**Tuning the volume per atom of SiC (P6_3mc) by strain along [1-100] under uniaxial stress**

Using GPAW with PBEsol, we search for the strain along [1-100] under uniaxial stress giving SiC (P6_3mc) a volume per atom of 10.51 Å³, within 0.01 Å³. The available settings are 0, +0.8, +1.6 and +2.4 %, and runs are limited to these.

A first run at 0 % returns 10.39 Å³.
The value so far is too low. Since stretching a crystal usually gives it more volume, the next run uses +0.8 %, which gives 10.45 Å³.
Drawing a straight line through the last two points puts the target near +1.60 %. We run the closest available setting, +1.6 %, and get 10.51 Å³.
Since this falls within the tolerance, no further run is needed.